We look for the pressure at which Ta2Al (P4_2/mnm) has a density of 13.42 g/cm³. A difference of 0.03 g/cm³ is allowed. The runs use PET-OMAD-S in UPET 0.3.1. We can only run the calculation at 0, 2.5, 5, 7.5 and 10 GPa. No other settings are available.

The first run, at 0 GPa, gives 12.89 g/cm³. With the value too low, and knowing that pressure raises the density, we choose 5 GPa. This run gives 13.25 g/cm³. We draw a straight line through the last two results. It meets the target near 7.4 GPa. We run at 7.5 GPa, the closest setting, and get 13.43 g/cm³. The value matches 13.42 g/cm³ within the tolerance, and no further run is needed.